Finding the pressure at which BP (wurtzite) reaches a target c-axis lattice thermal conductivity at 300 K

To find the pressure that brings the c-axis lattice thermal conductivity at 300 K of BP (wurtzite) to 456.55 W/(m K) (tolerance 4.00 W/(m K)), we ran a series of PET-OMat-S+D3(BJ) calculations in UPET 0.3.1. Within this study, runs can be made at 0, 1.5, 3 and 6 GPa and at no other setting.

We started at 0 GPa, which gives 374.45 W/(m K). 3 GPa was tried next, because the first run, made at the end of the range of settings, gave a value that was too low and left candidates on one side only. It gave 415.18 W/(m K). At 6 GPa, the setting closest to the linear estimate of 6.0 GPa, the result is 456.90 W/(m K). This lies within the tolerance, and the search for 456.55 W/(m K) ended after three runs.